Goal: find the pressure that brings the volume per atom of Sr2Zr2P3Cl3 (Amm2) to 24.178 Å³, give or take 0.080 Å³. Method: PBE, code: Quantum ESPRESSO 7.5. Only 0, 0.5, 1 and 2 GPa are available as settings for a run.

The first run, at 0 GPa, gives 25.108 Å³. The value so far is too high. Since pressure lowers the volume per atom, the next setting to try is 0.5 GPa, which gives 24.618 Å³. A straight line through the last two runs reaches the target at about 0.95 GPa. The nearest setting we can use is 1 GPa, and it gives 24.220 Å³. This is within the tolerance, and the search is complete after three runs.